This entry records a search over strain along [100] under uniaxial stress for GaCuW2O8 (P2). The target is a volume per atom of 11.08 Å³, within 0.01 Å³, and each run is a PBE calculation in VASP. The available runs cover -3, -2, -1 and 0 % and nothing in between.

Starting at 0 %, I obtain 11.12 Å³. At this point the value was too high, and it is known that stretching a crystal usually gives it more volume. Following that, I tried −1 %, which gave 11.08 Å³. That is close enough, so no further runs were needed.